### Matching a target formation energy among crystals that contain niobium

We search 12 crystals that contain niobium for one with a formation energy of -0.57 eV/atom within 0.10 eV/atom, calculating the formation energy with MACE-MPA-0 in MACE 0.3.16 for one candidate at a time. We collect the mean nearest-neighbour distance of the candidates, taken from earlier calculations, in the following table.

```
candidate      structure  mean nearest-neighbour distance (Å)
Ti2Nb2CN              Pm                                 2.13
TaNbCo6           P4/mmm                                 2.58
SrCa3Nb2O9         P-3m1                                 2.11
TaNb5P6              P-6                                 2.45
RbLiNb2S6            R32                                 2.53
SrCaNb2O6          Fm-3m                                 2.20
Na2TaNbO6           P4mm                                 2.06
Nb4CrN5             R-3m                                 2.17
Lu2TaNbSi4O16      P-4m2                                 1.73
HfNbSiO6            Imm2                                 1.98
Nb2Te5              Cmmm                                 2.71
TiNbVCo9            P4mm                                 2.51
```

In earlier results for crystals that contain niobium, the formation energy is mostly higher where the mean nearest-neighbour distance is larger. This guides which candidate we examine next.

The first candidate, Na2TaNbO6, gives -2.68 eV/atom. Since the result is too low, the next candidate has a larger mean nearest-neighbour distance. For RbLiNb2S6 (2.53 Å), we obtain -0.84 eV/atom. The last two results place the target at a mean nearest-neighbour distance of about 2.60 Å on a straight line. Nearest among the remaining crystals is TaNbCo6 (2.58 Å), which gave -0.20 eV/atom. Search terminated without result. From the results so far and the search rule, the sought crystal should have a mean nearest-neighbour distance between 2.53 Å and 2.58 Å. None of the untried candidates falls in this interval. Closest value obtained: -0.84 eV/atom, for RbLiNb2S6.